### Finding the pressure that gives AlCuF4 (P-43m) a chosen density

For AlCuF4 (P-43m), the task is to find the pressure at which the density equals 3.486 g/cm³ to within 0.010 g/cm³. The runs below are PBEsol calculations done in Quantum ESPRESSO 7.5. You may choose only among 0, 2, 4 and 6 GPa, since no other settings can be run.

We start at 0 GPa. This gives 3.391 g/cm³. To correct a value that is too low, we use the fact that pressure raises the density. This leads to 2 GPa, and the run gives 3.491 g/cm³. This is within the tolerance, so the search ends after two runs. For exactly 3.486 g/cm³, interpolation between the runs gives a setting of about 1.90 GPa.